For SrTe (rock salt), we look for the biaxial strain in the (111) plane that gives a phonon-limited hole mobility at 300 K normal to the strained plane of 61.21 cm²/(V s) (within 4.00 cm²/(V s)). Calculations with PBEsol in Quantum ESPRESSO will tell us. For the mobility, the bands were fitted to HSE06 in VASP, and the electron–phonon couplings come from a GGA in Quantum ESPRESSO. Keep in mind that we cannot pick any setting we like. Runs exist for 0, +1.2, +2.4 and +3.6 % and nothing else.

Our starting point is 0 %. There the value is 52.57 cm²/(V s). The first run sat at the edge of the available settings. Its result was too low, so every remaining candidate lies on one side. We try +2.4 % and get 77.97 cm²/(V s).

A linear estimate gives about +0.8 %. We pick +1.2 %, the closest available setting. The run gives 70.66 cm²/(V s). The search ends without a match. Settings 0 % and +1.2 % are neighbours, and the target of 61.21 cm²/(V s) falls between their results. Neither result is close enough. The nearer one is 0 %, at 52.57 cm²/(V s). Drawing a straight line between them, we would expect the target at about +0.6 %.